Searching crystals that contain indium for a chosen elastic constant C11

Using SevenNet-l3i5+D3(BJ) in SevenNet, we calculate the elastic constant C11 of 11 crystals that contain indium one at a time until one reaches 189 GPa, within 9 GPa. Earlier calculations give the formation energy of each candidate, as listed in the following table.

| candidate | structure | formation energy (eV/atom) |
|---|---|---|
| Al2In3As3P2 | R3m | −0.290 |
| ScInO3 | R3c | −2.608 |
| AlInO3 | R3m | −2.342 |
| GaInS3 | R3c | −0.632 |
| Al3InO6 | R3 | −2.687 |
| GaIn3Te2Se2 | P3m1 | −0.347 |
| GaInS2 | P6_3mc | −0.634 |
| YInO3 | R32 | −2.595 |
| GaIn5Se5S | P3m1 | −0.505 |
| Sc2GaInN4 | P-42m | −0.989 |
| GaIn3Se3S | P3m1 | −0.519 |

Within crystals that contain indium, earlier results link a higher formation energy to a lower elastic constant C11 in most cases, which offers a guide for the search. We begin with Al3InO6, for which the calculation gives 395 GPa. Since the value is too high, we move to a crystal with a higher formation energy, namely Sc2GaInN4 at −0.989 eV/atom. Its result is 183 GPa. That crystal meets the target within the tolerance, so the search concludes here, having taken two runs.